We seek the share of Te replaced by Se at which Ag2As2Te3S3 (Cm) has a density of 5.333 g/cm³ (tolerance 0.020 g/cm³). The density is calculated with PBEsol, using the unnamed plane-wave code. The runs are restricted to 0, 33.3, 66.7 and 100 %, and no other settings are available.

Starting at 0 %, the calculation gives 5.689 g/cm³. The first run, at the outermost setting, gave a value that is too high. With that, the search can only move in one direction. Next comes 66.7 %, with a result of 5.400 g/cm³. Not far enough yet. Going on to 100 % gives 5.331 g/cm³. The result agrees with the target of 5.333 g/cm³ within the tolerance, so no further runs are needed.

The table below lists every run described above, in the order in which it was carried out.

<table>
<tr><th>share replaced (%)</th><th>density (g/cm³)</th></tr>
<tr><td>0</td><td>5.689</td></tr>
<tr><td>66.7</td><td>5.400</td></tr>
<tr><td>100</td><td>5.331</td></tr>
</table>